Finding the share of Ni replaced by Pt that gives ScNi5 (P6/mmm) a chosen volume per atom

We look for the share of Ni replaced by Pt that brings the volume per atom of ScNi5 (P6/mmm) to 15.07 Å³ within 0.20 Å³, using PBEsol in VASP. The set of possible settings consists of 0, 20, 60, 80 and 100 % and nothing in between.

We begin with 0 %. The result is 12.32 Å³. We start at the end of the available settings, and the value comes out too low. The remaining settings all lie on one side, so we take 20 % next and find 13.24 Å³.

The last two runs, joined by a straight line, reach the target near 60 %. The run at 60 %, the nearest setting, returns 15.15 Å³. That is close enough to the target 15.07 Å³, and the search ends. It takes three runs in total.

Here are all the runs from the steps above, listed in the order in which they run.

```
share replaced (%)  volume per atom (Å³)
0                                  12.32
20                                 13.24
60                                 15.15
```